The question now is at which thickness of a film with (10-11) faces the mean nearest-neighbour distance of Y2C (R-3m) reaches 2.40 Å, to within 0.01 Å. I answer it with r2SCAN calculations in VASP. Runs are possible at 6.1, 9.1, 12.2 and 15.2 Å, and at no other settings.

Starting at 6.1 Å, I find 2.36 Å.

Since the first run sat at the edge of the range and fell short, I can only move in one direction. I take 12.2 Å and obtain 2.42 Å.

With the target somewhere between the results at 6.1 Å and 12.2 Å, I choose 9.1 Å next. There I get 2.40 Å.

That meets the target 2.40 Å within the tolerance, and I stop.